At which biaxial strain in its plane does Bi2Te3 (single layer) have a minimum direct gap of 1.113 eV, within 0.006 eV? The calculations below, done with PBE in the unnamed code, answer this. The setup allows runs at 0, +0.75, +1.5 and +2.25 % and at no other settings.

Run one, at 0 %: 1.227 eV. With the first run at the limit of the range giving a value that was too high, every remaining setting lies on one side of it. Next in line was +1.5 %, which gave 1.152 eV.

From a straight line through the last two points, the target falls at about +2.28 %. At +2.25 %, the nearest setting, the result is 1.116 eV. This lies within the tolerance of the target, which ends the search.